The target was a volume per atom of 17.059 Å³, within 0.040 Å³, for Ag (hcp), to be reached by choosing the biaxial strain in the (0001) plane. The calculations were done with PBE in GPAW. The calculations could be set up only at the following settings: -3.6, -2.4, -1.2 and 0 %.

The first calculation was done at −1.2 % and gave 17.608 Å³. The value so far was too high. Since stretching a crystal usually gives it more volume, the next run used −2.4 %, which gave 17.349 Å³. A straight line through the last two runs reached the target at about −3.7 %. The nearest available setting was −3.6 %, which gave 17.081 Å³. That value was close enough to 17.059 Å³, and the search stopped there, having taken three runs.

The table below lists all runs described above, in the order in which they were made.

| strain (%) | volume per atom (Å³) |
|---|---|
| −1.2 | 17.608 |
| −2.4 | 17.349 |
| −3.6 | 17.081 |